## Screening crystals of three elements for a chosen transverse speed of sound

Which of these 14 crystals of three elements has a transverse speed of sound of 2.17 km/s, within 0.10 km/s? We calculate the transverse speed of sound one candidate at a time with SevenNet-0 in SevenNet.

Earlier calculations give the mean nearest-neighbour distance of each candidate. The table below lists them.

| candidate | structure | mean nearest-neighbour distance (Å) |
|---|---|---|
| Sc4AlN5 | Immm | 2.172 |
| BaZrN2 | R-3m | 2.434 |
| HfWC | P3m1 | 2.196 |
| Si7SnC8 | Pm | 1.909 |
| Zr3Cu4Pb2 | P-62m | 2.614 |
| LiCo2Si | Heusler | 2.372 |
| MnCr2Sb3 | P-3m1 | 2.732 |
| ScGaO3 | C2/m | 1.907 |
| Nb2CO | Imm2 | 2.245 |
| WMo3C4 | Pmm2 | 2.196 |
| ZrGeO4 | I-4m2 | 1.955 |
| NbSb3O10 | Cm | 1.977 |
| Al3As2P | Imm2 | 2.413 |
| Ba3HfO5 | I4/mcm | 2.318 |

The choice follows a trend seen for crystals of three elements. Earlier results show that a larger mean nearest-neighbour distance mostly comes with a lower transverse speed of sound. The first candidate is Al3As2P, and its transverse speed of sound comes out as 3.40 km/s. Since that is too high, we choose MnCr2Sb3, with a larger mean nearest-neighbour distance of 2.732 Å, and obtain 2.19 km/s. With 2.19 km/s, MnCr2Sb3 is within range of 2.17 km/s. That took two runs.